Calculations with PBE in GPAW are used to find the biaxial strain in the (001) plane at which the strain normal to the plane of ZrTiSi2 (Pmn2_1) equals 1.34 % to within 0.10 %. Within this work, runs are possible at -2.4, -1.2, +1.2 and +2.4 % and at no other settings.

First, +2.4 % is tried, giving -1.21 %.

It is known that a crystal that is stretched in a plane usually gets thinner across it. With the present value too low, the next run therefore uses -1.2 %, which yields 0.63 %.

Drawing a straight line through the last two results puts the target at about -2.6 %, so the next run is at -2.4 %, the nearest setting available. It gives 1.30 %.

This is within the tolerance, so the search ends here.

The complete set of runs, arranged in the order in which they were made, is given in the table that follows.

| strain (%) | normal strain (%) |
|---|---|
| 2.4 | -1.21 |
| -1.2 | 0.63 |
| -2.4 | 1.30 |